At what biaxial strain in the (0001) plane does the mean nearest-neighbour distance of Hf3TiN4 (R-3m) reach 2.248 Å, to within 0.001 Å? This is answered with a series of PET-MAD-S 1.6 calculations in UPET 0.3.1. No intermediate settings are available, as runs are limited to 0, +1, +2 and +3 %.

The search begins with a run at +2 %. The result is 2.238 Å. At this point the result is too low. It is known that stretching a crystal usually moves its atoms apart, so the search moves to +3 %, obtaining 2.248 Å. As this falls within the tolerance, the search is complete after two runs.